The question is at which thickness of a film with (11-20) faces the surface energy of HfNbC2 (P-6m2) reaches 3.448 J/m², within 0.004 J/m². I answered it with PBE calculations in SIESTA. Runs are only possible at 4.8, 6.4, 8 and 9.6 Å, so I'll stick to those.

First I tried 4.8 Å. That gives 3.365 J/m².

A run at one limit of the range gave a value that is too low. The search can only move inward from there. Next comes 6.4 Å, with a result of 3.418 J/m².

The change was in the right direction, just too small, so the next run was at 8 Å, which gives 3.420 J/m².

That moves toward the target but falls short, so I pushed on to 9.6 Å. The result is 3.446 J/m².

That meets the target within the tolerance, after four runs.